Calculations with r2SCAN, carried out in VASP, are used to find the biaxial strain in the (001) plane at which Ti2NiPd3Ge3 (Amm2) has a volume per atom of 14.90 Å³, to within 0.02 Å³. At settings other than -2.25, -1.5, -0.75 and 0 %, no runs could be done.

At -0.75 %, the first calculation yields 15.02 Å³. The current result is too high, and stretching a crystal usually gives it more volume. This fixes the side on which the next setting is chosen. At -1.5 % the calculation gives 14.91 Å³. Since this value satisfies the tolerance, the search terminates after two runs.